**Which of the crystals of three elements has the wanted effective hole mass**

The question is which of the 10 crystals of three elements reaches an effective hole mass of 0.327 mₑ within 0.040 mₑ. Each candidate gets its own calculation with AM05 in SIESTA.

Earlier calculations give the minimum direct gap for each candidate. They are listed below.

| candidate | minimum direct gap (eV) |
|---|---|
| Li2CN2 (I4/mmm) | 3.937 |
| Pb5Te4S (I4/mmm) | 0.452 |
| Ga3In5Se8 (C2) | 0.799 |
| CaIn2Te4 (I-4) | 1.524 |
| Li3SbS4 (I-43m) | 1.484 |
| Sc2SeO2 (I4/mmm) | 2.001 |
| CaTiO3 (Amm2) | 2.772 |
| ScGaO3 (R3c) | 3.786 |
| SrCu2S2 (I4/mmm) | 1.038 |
| Li8SeS3 (Pm-3m) | 3.096 |

In crystals of three elements, minimum direct gap and effective hole mass mostly rise together, according to earlier results. So a larger minimum direct gap points to a larger effective hole mass. This guides the choice.

The first calculation, for Sc2SeO2, gives 0.473 mₑ. Since this exceeds the target, the search moves to a smaller minimum direct gap. CaIn2Te4 has 1.524 eV and gives 1.094 mₑ. This is a step away from the target, contrary to the rule of thumb. The minimum direct gap of CaIn2Te4 did not predict it well. The search continues. Since the value was too high, the next candidate had a smaller minimum direct gap. This was Pb5Te4S, with a minimum direct gap of 0.452 eV, and it gave 0.123 mₑ. Joining the last two results with a straight line gives a target minimum direct gap of about 0.677 eV. Next is Ga3In5Se8, the closest left at 0.799 eV. It gives 0.304 mₑ. This crystal matches the target. The search ends after four runs.